We wish to determine the thickness of a hydrogen-capped film with (11-20) faces for which Ge (P6_3/mmc) has a band gap of 2.7 eV, allowing a tolerance of 0.1 eV. Each trial is a calculation with PBE+rVV10L, carried out in VASP. All structures entered the calculations in the form obtained from an earlier relaxation with PBEsol. Only the settings 4, 6, 8 and 10 Å may be used for runs. Intermediate values are not accessible.

Starting at 10 Å, we obtain 1.0 eV.

The first run was placed at one end of the range of settings, and its result came out too low. Only settings on one side are left to try, so the search moves to 6 Å, which gives 1.9 eV.

The last step went in the right direction but not far enough, so we go further, to 4 Å. This gives 2.7 eV.

The result is within the tolerance, so the target of 2.7 eV is met and no further runs are needed.